The target is a maximum zone-centre phonon frequency without LO shift of 140.99 cm⁻¹, with a tolerance of 7.00 cm⁻¹. The candidates are 13 crystals that contain gold. The maximum zone-centre phonon frequency without LO shift comes from PET-OMat-S calculations in UPET 0.3.1, one crystal at a time. For all candidates, the mean atomic mass is known in advance. It is listed here.

```
candidate      structure  mean atomic mass (u)
Ni4CuAuSn2          R-3m                    92
MnAu2             I4/mmm                   150
LiAlAgAu           F-43m                    85
LaHfCoAu            Amm2                   143
La2MgAu2Sn          P3m1                   136
CuAuSb2            P-3m1                   126
In2Cu2Au            P3m1                   111
TiZn2Ni2Au          P4mm                    82
Au3Sn2Sb2             Cm                   153
AuPd2Ge          Heusler                   121
Mn2AlAu             Pmmm                    83
MnAlNiAu            Pmmm                    84
InCuAu      half-Heusler                   125
```

The choice is guided by earlier results for crystals that contain gold. In these, a higher mean atomic mass mostly comes with a lower maximum zone-centre phonon frequency without LO shift.

Ni4CuAuSn2 is calculated first. It gives 210.00 cm⁻¹.

The result is above the target. The next candidate should have a higher mean atomic mass. AuPd2Ge, at 121 u, gives 148.62 cm⁻¹.

By a straight line through the last two results, the target lies at a mean atomic mass of about 125 u. Among those not yet calculated, InCuAu is closest, with 125 u. Its result is 141.70 cm⁻¹.

InCuAu meets the target with 141.70 cm⁻¹.